This search concerns ScAlN2 (R3m) and its surface energy. The target is 1.359 J/m², with a tolerance of 0.010 J/m². The setting to vary is the thickness of a film with (11-20) faces, and the runs use PET-OMat-S in UPET 0.3.1. We can run calculations at the following settings only: 4.8, 6.5, 8.1 and 9.7 Å.

The search starts at 8.1 Å. The result is 1.399 J/m².

The value so far is too high. The direction of change is not yet known. A run at 9.7 Å is made to find it. It gives 1.354 J/m². This is within the tolerance of the target. The search stops here.